# Finding a crystal with a given change in volume per atom among lanthanum-doped crystals

We searched 14 lanthanum-doped crystals for one with a change in volume per atom of 1.233 %, within 0.200 %. Each candidate was calculated in turn with r2SCAN in the unnamed plane-wave code.

The table below lists the distance to the site's neighbours of each candidate from earlier calculations.

| candidate | crystal structure | defect | mean distance to neighbours (Å) |
|---|---|---|---|
| Mg2Zn3CdO6 | Cm | La-doped, cell of 36 atoms | 2.269 |
| ThTc2Si2 | I4/mmm | La-doped, +1.6% biaxial strain in the (001) plane, cell of 25 atoms | 3.315 |
| Y | fcc | La-doped, cell of 27 atoms | 3.631 |
| HfNb3O6 | R-3 | La-doped, cell of 40 atoms | 2.341 |
| BaZnSO | Cmcm | La-doped, cell of 32 atoms | 2.550 |
| SrPt2Si | P6_222 | La-doped, cell of 36 atoms | 3.519 |
| ThSi | Pnma | La-doped, cell of 32 atoms | 3.153 |
| YNi | Pnma | La-doped, cell of 32 atoms | 2.951 |
| Pa | fcc | La-doped, cell of 27 atoms | 3.306 |
| Ba3P | P6_3/mcm | La-doped, cell of 24 atoms | 2.786 |
| Ca3As2P | P-62m | La-doped, cell of 36 atoms | 3.009 |
| BaGa6Ir | P4/mmm | La-doped, cell of 32 atoms | 3.410 |
| Pa3Sb4 | I-43d | La-doped, cell of 28 atoms | 3.254 |
| YScInN3 | P3m1 | La-doped, cell of 36 atoms | 2.469 |

We guided the choice by a trend seen in earlier results for lanthanum-doped crystals. Those with a larger distance to the site's neighbours mostly show a smaller change in volume per atom.

The first calculation, for La-doped SrPt2Si, gives -0.053 %. To raise the result, we chose La-doped Pa3Sb4, whose distance to the site's neighbours is smaller (3.254 Å). This gives 1.336 %. The result is within the tolerance, so the search ends with this crystal after two runs.